This section determines the biaxial strain in the (001) plane at which CoNi3Si2Ge2 (Pm) has a density of 7.401 g/cm³, within 0.010 g/cm³, using PBEsol in SIESTA. Calculations can only be run at -1.2, 0, +1.2 and +2.4 %.

Starting at 0 %, the calculation yields 7.326 g/cm³. Because stretching a crystal usually lowers its density, a value that is too low calls for a move toward -1.2 %. The run there gives 7.405 g/cm³.

After two runs, the setting -1.2 % gives 7.405 g/cm³, which meets the target. An interpolation between the runs places exactly 7.401 g/cm³ at about -1.14 %.